### A scan over the volume per atom to reach a wanted pressure for Au (Pm-3m)

We want to find the volume per atom that brings the pressure of Au (Pm-3m) to 0.0 GPa, give or take 0.5 GPa, using revPBE in VASP. Runs can be done at 20.402, 20.761, 21.252 and 22.952 Å³, but not at any setting in between or beyond.

The first run, at 20.402 Å³, gives 4.1 GPa. So far the value is too high. Since a smaller volume means a higher pressure, the next setting to try is 20.761 Å³, which gives 2.4 GPa. A straight line through the last two runs reaches the target at about 21.27 Å³. The nearest available setting is 21.252 Å³, which gives -0.2 GPa. That is close enough to the target of 0.0 GPa, so the search ends after three runs.

The runs discussed so far are summarised below in the order they were done.

| volume per atom (Å³) | pressure (GPa) |
|---|---|
| 20.402 | 4.1 |
| 20.761 | 2.4 |
| 21.252 | -0.2 |